Which of these 9 crystals of space group F-43m that contain oxygen comes to a net spin moment per atom of 1.251 μB within 0.050 μB? Candidates are taken one at a time, with PBE+U calculations in VASP 6.6.1.

For each candidate, the volume per atom from previous calculations is listed below.

| candidate | volume per atom (Å³) |
|---|---|
| Mn4FeCoO8 | 11.3 |
| CoNi5O8 | 10.1 |
| Mn5HgO8 | 12.3 |
| MgFeNi4O8 | 10.4 |
| TiNi4SiO8 | 10.1 |
| ZnCr4CuO8 | 10.9 |
| Ni6SbPO12 | 10.4 |
| Mn4CoHgO8 | 12.1 |
| Cr4CdCoO8 | 11.5 |

The choice is steered by earlier results for crystals of space group F-43m that contain oxygen, in which volume per atom and net spin moment per atom mostly rise together, a larger volume per atom going with a larger net spin moment per atom.

First up is MgFeNi4O8, which gives 0.000 μB. That is too low, so a crystal with a larger volume per atom is next: Mn4CoHgO8, whose volume per atom is 12.1 Å³. It gives 0.929 μB. The value falls short, so we pick Mn5HgO8, with a larger volume per atom of 12.3 Å³. Result: 1.500 μB. No match found over three runs. The search rule, taken with the results to date, points to a volume per atom between 12.1 Å³ and 12.3 Å³ for the crystal we are after. None of the candidates not yet tried lies in that interval. The closest was Mn5HgO8, at 1.500 μB.